Minimum direct gap of La2LuY3O9 (P3m1) versus strain along [0001] under uniaxial stress: search for a target value

The minimum direct gap of La2LuY3O9 (P3m1) should reach 5.718 eV, within 0.008 eV. The strain along [0001] under uniaxial stress needed for this is found by HSE06@PBE calculations in GPAW 26.7.0. The crystal structures were relaxed beforehand with r2SCAN. Calculations are available only at -3.6, -2.4, -1.2 and 0 %.

A first run at 0 % gives 5.777 eV. With the value of the first run too high at the extreme setting, the search can proceed in one direction only. It continues with −2.4 %, giving 5.666 eV. Fitting a straight line to the last two runs puts the target near −1.3 %. At −1.2 %, the nearest available setting, the result is 5.722 eV. This lies within the tolerance, and the search is complete.